Determination of the pressure at which MgZnSeS (P3m1) attains a prescribed band gap

The aim is to find the pressure that brings the band gap of MgZnSeS (P3m1) to 2.29 eV, within 0.01 eV. This is done by a sequence of calculations with MS2 in GPAW 26.7.0. The settings open to calculation are restricted to 0, 1.5, 3 and 6 GPa.

A value of 2.22 eV results from the first run, at 0 GPa. The first run was made at the outermost setting available, and the value it gave lies below the target. Only settings on one side therefore remain, and the next run is made at 3 GPa, which gives 2.35 eV. A straight line through the last two runs reaches the target at about 1.6 GPa. The nearest available setting is 1.5 GPa, which gives 2.29 eV. The deviation from the target of 2.29 eV is within the tolerance, so the search stops here, after three runs in all.